This search goes through 8 crystals that contain sulfur, one at a time, until one shows an effective hole mass of 0.196 mₑ within 0.020 mₑ. Method: PBE+D3 in SIESTA 5.4.2.

Known band gap of the candidates, taken from earlier calculations:

```
candidate          band gap (eV)
MgHgS2 (P-4m2)              1.35
Sb4SeS3I4 (Pm)              1.32
BiSBr (Pnma)                1.75
Ga2SeS (P6_3mc)             1.01
Cd5HgSe4S2 (P3m1)           0.40
Zn6TeSeS4 (R3)              1.57
Ga7InSe4S4 (Cm)             0.94
MgHgS2 (R3m)                0.93
```

Guide for the choice: in earlier results for crystals that contain sulfur, band gap and effective hole mass mostly rise together, a larger band gap with a larger effective hole mass.

The search begins with MgHgS2 (P-4m2), whose effective hole mass is 0.390 mₑ. Since the value is too high, Ga2SeS is tried next for its smaller band gap of 1.01 eV. It gives 0.307 mₑ. A straight line through the last two results puts the target at a band gap of about 0.56 eV. Of those left, Cd5HgSe4S2 comes nearest (0.40 eV) and gives 0.191 mₑ. Close enough to 0.196 mₑ, so this crystal is the one looked for.